Which of these 10 crystals of two elements has a linear thermal expansion coefficient at 300 K of 2.6 ×10⁻⁶/K, to within 0.5 ×10⁻⁶/K? We work through them one at a time with LDA in Quantum ESPRESSO. The table below lists the shear modulus of each candidate, taken from earlier calculations.

```
candidate    structure  shear modulus (GPa)
LaTl         CsCl type                 15.0
BSb        zinc blende                 90.2
AlRh         CsCl type                103.7
BN         zinc blende                402.2
BaO          rock salt                 40.7
BAs        zinc blende                132.5
CaTe         rock salt                 28.0
SrO          rock salt                 64.3
AgCl         rock salt                  8.8
GeC        zinc blende                158.3
```

Earlier results tell us that for crystals of two elements, the linear thermal expansion coefficient at 300 K is mostly smaller when the shear modulus is higher. That guides the choice here.

For BAs, the first candidate, the linear thermal expansion coefficient at 300 K is 3.8 ×10⁻⁶/K. To bring the value down we choose a higher shear modulus: GeC has 158.3 GPa and gives 3.3 ×10⁻⁶/K. Too high. The next candidate is BN, with a higher shear modulus of 402.2 GPa, and it gives 1.6 ×10⁻⁶/K. Closing this search with no result. The shear modulus we need lies between 158.3 GPa and 402.2 GPa, judging from the results and from the rule we used to choose candidates. There is no candidate left untried in that range. Our best result was 3.3 ×10⁻⁶/K, obtained for GeC.